For ZnCd3S4 (Cm), the share of Zn replaced by Hg is varied until the band gap is 1.72 eV within 0.03 eV. Each run is an r2SCAN+D4 calculation in VASP. The crystal structures had been relaxed with r2SCAN before these calculations. Calculations are available at 0, 33.3, 66.7 and 100 % and at no other settings.

A first calculation at 66.7 % yields 1.27 eV. The value is below the target. A single run says nothing about direction, so 100 % is tried as well and gives 1.06 eV. Wrong direction. Going to the other side, to 33.3 %, gives 1.50 eV.

Not far enough yet. The next run, further along at 0 %, gives 1.73 eV. The search ends with this run, as the result lies within the tolerance. Interpolated between runs, the point of exactly 1.72 eV lies near 1.4 %.